The aim was to find the pressure for which the lattice parameter a of TaNb3As2N2 (Cm) equals 11.206 Å to within 0.004 Å. To this end, PBEsol calculations were run with VASP. The accessible settings are restricted to 0, 1.5, 3 and 4.5 GPa, and no runs are possible at any other value.

A first calculation was made at 0 GPa, yielding 11.290 Å. So far the result is too high. It is known that pressure usually shortens the lattice parameters. Accordingly, 3 GPa is chosen as the next setting, and 11.234 Å is obtained. Drawing a straight line through the last two points yields about 4.5 GPa for the target. The next run was therefore performed at 4.5 GPa, giving 11.207 Å. The target of 11.206 Å is thus met within the tolerance, and the search is ended after three runs.